**Biaxial strain in the (111) plane and the bulk modulus of GaAs (zinc blende)**

Using PBEsol in Quantum ESPRESSO 7.5, I searched for the biaxial strain in the (111) plane at which GaAs (zinc blende) has a bulk modulus of 78.2 GPa, within 1.0 GPa. The answer has to come from runs at -4.5, -3, -1.5 and 0 %, as I cannot run at any other setting.

My first run was at -4.5 %, and the result is 93.5 GPa. My first run used a setting at one end of the range, and its value came out too high. That leaves only the settings on one side, so I ran -3 % next. It gives 85.3 GPa. Taking the last two runs and joining them by a straight line gives about -1.7 % for the target. Running -1.5 %, the closest available, gives 77.6 GPa. I accepted this value, since it lies within the tolerance, and made no further runs.